Which strain along [100] under uniaxial stress brings the density of Mg2ZnO3 (I4/mmm) to 4.840 g/cm³, within 0.004 g/cm³? LDA calculations in SIESTA give the answer. Settings are limited to -1.6, -0.8, 0, +0.8 and +1.6 %.

First run at 0 %: 4.862 g/cm³. Because stretching a crystal usually lowers its density, a value that is too high points to +0.8 % as the next setting. It gives 4.839 g/cm³. This is within tolerance of the target, so the search ends.